Search over biaxial strain in the (001) plane for Sc2TaNbO8 (I-4): the density should come to 6.53 g/cm³ within 0.01 g/cm³. Calculations: PBEsol, the unnamed code. Runs are limited to -3, -2, -1 and 0 %.

Starting at 0 %, the result is 6.35 g/cm³.

So far the result is too low. Because stretching a crystal usually lowers its density, the search moves to -2 %. The result there is 6.53 g/cm³.

This meets the target within the tolerance, and no further runs are needed.